# Ga3InS4 (P3m1): strain along [1-100] under uniaxial stress for a specified transverse strain

This search finds the strain along [1-100] under uniaxial stress for which Ga3InS4 (P3m1) reaches a transverse strain of -0.3 %, with a tolerance of 0.1 %. Runs use PBE+D3(BJ) in GPAW 26.7.0. Runs are possible only at -3, -1.5, +1.5 and +3 %.

At -1.5 %, the result is 0.4 %.

The current value is too high, and a crystal that is stretched in one direction usually shrinks across it. The search therefore moves to +1.5 %. The result there is -0.4 %. That meets the target within the tolerance. The search stops here after two runs.